**Required strain along [001] under uniaxial stress for a given volume per atom of CdTe (zinc blende)**

This memo records a search for the strain along [001] under uniaxial stress at which CdTe (zinc blende) reaches a volume per atom of 34.710 Å³, give or take 0.020 Å³. All runs use Stillinger-Weber in LAMMPS 22 Jul 2025. The settings open to me are 0, +1, +2 and +3 %. Nothing in between can be run.

The first run, at 0 %, gives 34.428 Å³. The value so far is too low. Since stretching a crystal usually gives it more volume, I moved to +1 %, which gave 34.563 Å³. A straight line through the last two runs reaches the target at about +2.1 %. The nearest available setting is +2 %, which gives 34.698 Å³. That is within tolerance, so I stopped there.